### Finding the strain along [100] under uniaxial stress that gives B3PN2 (Imm2) a set minimum direct gap

The minimum direct gap of B3PN2 (Imm2) depends on the strain along [100] under uniaxial stress. We look for the setting that gives 3.685 eV, within 0.010 eV. Each run uses GFN1-xTB in tblite. We restrict the search to the settings we can compute, which are -1.6, -0.8, 0, +0.8 and +1.6 %.

We start at 0 %. The result is 3.877 eV. The value is too high. One run does not show which way to go, so we try +0.8 %. It gives 3.922 eV.

The step makes things worse. We reverse and try -0.8 %. This gives 3.796 eV. Fit a straight line to the last two points. It predicts the target at about -2.21 %. At -1.6 %, the nearest setting, we obtain 3.682 eV. The result is within the tolerance, so no further run is needed.